Which pressure puts the band gap of MgF2 (rutile) where we want it

To find the pressure that brings the band gap of MgF2 (rutile) to 7.06 eV (within 0.03 eV), I ran a series of PBE calculations with GPAW 26.7.0. Only the following settings are available for the runs: 0, 3, 6 and 9 GPa.

The first run, at 0 GPa, gives 6.84 eV.

Too low on the first try, and that try was already at one end of the range. So the remaining candidates all lie on one side, and the next run uses 3 GPa, giving 7.04 eV. That is within the tolerance, so the search stops here.